Ge5Sn3 (P-43m): volume per atom against share of Ge replaced by C

For Ge5Sn3 (P-43m), the volume per atom depends on the share of Ge replaced by C. This search finds the share of Ge replaced by C that gives a volume per atom of 18.1 Å³, within 0.7 Å³. The calculations are done with revTPSS in VASP. Calculations are restricted to the settings 0, 20, 60, 80 and 100 %.

A first calculation is made at 20 %. It returns 23.9 Å³. The target is lower than this result. A second point is needed to find the direction. At 0 %, the value is 27.5 Å³. The last two results define a straight line. This line meets the target at about 52 %. The next run uses the nearest setting, 60 %, and gives 17.8 Å³. The target of 18.1 Å³ is reached within the tolerance. The search stops after three runs.

The table that follows gives all runs in the sequence in which they were carried out.

| share replaced (%) | volume per atom (Å³) |
|---|---|
| 20 | 23.9 |
| 0 | 27.5 |
| 60 | 17.8 |